## Selecting a crystal from crystals of space group R3m by its effective electron mass

Which of 9 crystals of space group R3m has an effective electron mass of 0.389 mₑ, within 0.030 mₑ? We calculate the effective electron mass one candidate at a time with PBE+D3(BJ) in the unnamed code.

Values of the band gap from earlier calculations are available for all candidates and appear in the table that follows.

| candidate | band gap (eV) |
|---|---|
| In4Se3S | 0.3 |
| CdPbTeSe | 0.8 |
| BiSbSeS2 | 0.3 |
| WS2 | 0.9 |
| Ta2WMoO11 | 2.8 |
| GaInSe3 | 0.3 |
| NbSbC2 | 0.3 |
| In8TeSe6S | 0.3 |
| La4Te3S3 | 0.9 |

For crystals of space group R3m, earlier results indicate that the effective electron mass is mostly larger where the band gap is larger, and the search made use of this.

Starting with In8TeSe6S, the calculated effective electron mass is 0.076 mₑ. To raise the result, we choose a crystal with a larger band gap, WS2 at 0.9 eV, which gives 0.527 mₑ. From the last two results, a linear estimate suggests a band gap of about 0.7 eV. Among the remaining crystals, CdPbTeSe (0.8 eV) lies nearest and gives 0.396 mₑ. Its value matches the target of 0.389 mₑ within the tolerance, so this crystal is the one the search was looking for.